**Finding the biaxial strain in the (001) plane that gives Al3GaBi4 (P-43m) the wanted mean nearest-neighbour distance**

Our goal here: a mean nearest-neighbour distance of 2.7491 Å for Al3GaBi4 (P-43m), within 0.0009 Å, by choosing the right biaxial strain in the (001) plane. All runs are done with PET-MAD-S 1.6 in UPET. Runs can only be done at the following settings: -1, -0.5, 0, +0.5 and +1 %.

The first setting is 0 %, which gives 2.7583 Å. It helps to remember that stretching a crystal usually moves its atoms apart. Our value is too high, so −0.5 % is the next setting on the right side, and it gives 2.7535 Å. The linear estimate from the last two runs is about −0.96 %. At −1 %, the nearest available setting, we get 2.7492 Å. That falls within the tolerance, so the search is finished.